Finding the biaxial strain in the (0001) plane at which AlGaSbAs (R3m) reaches the wanted in-plane stress

This report tracks a search for the biaxial strain in the (0001) plane that brings the in-plane stress of AlGaSbAs (R3m) to −2.87 GPa within 0.30 GPa, using PBE in GPAW 26.7.0. Calculations can be run at -2, -1, +1 and +2 % and at no other settings.

Run 1 at +1 % gives 1.22 GPa. The value so far is too high. Since more stretching needs more tensile stress, the next run used −1 %, which gave −1.32 GPa. A linear estimate from the last two runs puts the target near −2.2 %. We run at −2 %, the closest available setting, and get −2.75 GPa. That lies within tolerance of the target of −2.87 GPa. The search ends after three runs.